## The band gap across crystals that contain calcium and the search for a target value

We search 11 crystals that contain calcium for one with a band gap of 2.995 eV to within 0.200 eV. Candidates are calculated one after another using revPBE+D3(BJ) in CP2K. Prior to these calculations, the structures were relaxed with PBE.

Each candidate's mean atomic mass is available beforehand and is shown below.

| candidate | mean atomic mass (u) |
|---|---|
| CaMgO2 (P4/mmm) | 24.1 |
| K5SrCaP3 (I-4m2) | 41.6 |
| CaMgO2 (Imma) | 24.1 |
| Cs5SrCaP3 (I-4m2) | 88.5 |
| CaMgO2 (Fd-3m) | 24.1 |
| CaMgO2 (R-3m) | 24.1 |
| Na5SrCaP3 (I-4m2) | 33.6 |
| CaGe2O5 (P-1) | 33.2 |
| Ca2SnPbO6 (P4/mmm) | 50.2 |
| CaCdF4 (P4/mmm) | 38.1 |
| CaZn3O4 (Pm) | 37.5 |

Earlier results for crystals that contain calcium show that those with a higher mean atomic mass mostly have a smaller band gap. This tendency guides the choice among the candidates. We start with CaZn3O4, which gives 1.410 eV. Since the result is too low, the next candidate should have a lower mean atomic mass. We choose CaMgO2 (P4/mmm), with 24.1 u, and obtain 3.114 eV. No further crystals need to be examined, since this one meets the target within the tolerance.